## Volume per atom of K2SrNiN6O12 (Fm-3) as a function of strain along [110] under uniaxial stress

At what strain along [110] under uniaxial stress is the volume per atom of K2SrNiN6O12 (Fm-3) equal to 13.03 Å³, within 0.01 Å³? r2SCAN calculations in VASP give the answer. The available settings are -1.5, 0, +1.5 and +3 %, and no others can be run.

At 0 % the result is 12.89 Å³. The value so far is too low. Since stretching a crystal usually gives it more volume, the next setting is +3 %. It gives 13.03 Å³. This is within the tolerance of the target, so the search ends.